For ZrW5N6 (P-31m), the strain along [1-100] under uniaxial stress is sought at which the density equals 14.39 g/cm³ to within 0.01 g/cm³. The calculations employ PBE and were run in the unnamed code. Runs are possible at -1, -0.5, 0, +0.5 and +1 % and at no other settings.

The initial run was made at 0 % and produced 14.42 g/cm³. It is established that stretching a crystal usually lowers its density. Given that the value so far is too high, the next setting to examine is +1 %, and its result is 14.36 g/cm³. On a straight-line estimate through the last two results, the target lies at about +0.50 %. The next run was therefore made at +0.5 %, the nearest possible setting, and gave 14.39 g/cm³. The tolerance is met, and the search is accordingly closed.